Search over pressure for a target lattice parameter c in Hg2BiCl (R3m)

Calculations with PBE in VASP are used to find the pressure at which the lattice parameter c of Hg2BiCl (R3m) equals 20.7274 Å to within 0.0600 Å. Only 0, 0.5, 1 and 1.5 GPa are available as settings for the runs.

The initial calculation is made at 0 GPa and returns 21.4605 Å. Status: the value is too high. It is known that pressure usually shortens the lattice parameters. Setting 1 GPa lies on the side this indicates, and its result is 20.7066 Å. That meets the target of 20.7274 Å within the set tolerance, so no further runs are needed.